We want the minimum direct gap of AlGaO3 (R3c) to come to 4.010 eV, give or take 0.004 eV, and we look for the strain along [1-100] under uniaxial stress that does this. Each run is a PBEsol calculation in VASP 6.6.1. The available settings are -1, -0.5, 0, +0.5 and +1 %, and no others can be used for a run.

The starting run at 0 % comes out at 3.997 eV. We are below the target and need a second point to find the direction. At +1 % the result is 3.940 eV.

Since the result moved away from the target, we try the other side at -0.5 %, which gives 4.011 eV. Since this lies within the tolerance, we stop here. Interpolated between the runs, exactly 4.010 eV corresponds to about -0.464 %.